# Si3Sn (P3m1): setting the lattice parameter a by way of the share of Si replaced by Ge

For Si3Sn (P3m1), where does the lattice parameter a hit 4.153 Å, to within 0.007 Å, as we vary the share of Si replaced by Ge? We find out with PBEsol in GPAW. What we have to work with is a fixed set of settings, namely 0, 33.3, 66.7 and 100 %.

We start at 0 %, which gives 4.015 Å. An extreme setting was tried first, and its value is too low. The search therefore moves to the remaining side, starting with 66.7 %, which yields 4.101 Å. The last step helped but fell short, so the next run is at 100 %, further along. It gives 4.155 Å. That is within the tolerance of the target, so the search stops here. Interpolated between the runs, the setting for exactly 4.153 Å would be about 98.8 %.